For CoPt3Si3Ge (Pm), the aim is a transverse strain of 0.607 %, within 0.060 %, and the strain along [100] under uniaxial stress needed for it is sought through calculations with PET-OMat-S in UPET. Runs could be performed at -1.5, -0.75, +0.75 and +1.5 % and at no other settings.

The search begins at +0.75 %, which gives -0.288 %. Here the value was too low, and a crystal that is stretched in one direction usually shrinks across it. The next setting chosen on that basis was -0.75 %, giving 0.301 %.

By a linear estimate from the last two runs, the target lies at about -1.53 %. At -1.5 %, the nearest setting available, the value is 0.596 %. The result falls within the tolerance, which concluded the search.